### Screening crystals that contain aluminium for a chosen elastic constant C11

This section searches 14 crystals that contain aluminium for an elastic constant C11 of 243 GPa, within 6 GPa. Each candidate is calculated in turn with SevenNet-0 in SevenNet.

The table shows the formation energy for each candidate. These values were obtained in earlier calculations.

```
candidate,formation energy (eV/atom)
Al2Ga4AsN5 (P3m1),-0.64
AlAg (R-3m),-0.07
TiAl2Co2Ni (P-4m2),-0.04
Hf3AlC (Pm-3m),-0.65
Al4Ni3Cu (P4/mmm),-0.57
Sc2AlGaO6 (P-6m2),-3.02
ZnAl3FeNi3 (P4mm),-0.50
AlGaCoRu (P4mm),-0.51
NbAlMoC (P-6m2),-0.40
TaAl12 (Im-3),-0.11
NaAlPt3 (P6/mmm),-0.62
YAlIn2O6 (R3),-2.38
Y3AlO6 (R3),-3.35
Al4CuIr (I422),-0.52
```

The choice of candidates is guided by earlier results. For crystals that contain aluminium, those with a higher formation energy mostly have a lower elastic constant C11. Candidate 1 is Sc2AlGaO6, with an elastic constant C11 of 281 GPa. The target is lower than this. A higher formation energy is needed. YAlIn2O6, with -2.38 eV/atom, yields 270 GPa. The straight line through the last two results points to a formation energy of about -0.81 eV/atom. The next candidate is Hf3AlC, at -0.65 eV/atom. Its value is 240 GPa. This is within the tolerance. This crystal is the one sought.